At which pressure does the band gap of Sr2ZrHfO6 (P4/mmm) attain 3.512 eV, within a tolerance of 0.008 eV? This question is addressed by PBEsol calculations in GPAW 26.7.0. Calculations could be carried out only at 0, 5, 10 and 20 GPa.

A first calculation is made at 0 GPa, giving 3.465 eV.

A result that is too low at the outermost setting leaves only one direction open. The subsequent run therefore used 5 GPa, for which the value was 3.517 eV.

This value lies within the tolerance, and the search therefore ends after two runs.

The interpolated setting for exactly 3.512 eV is approximately 4.52 GPa.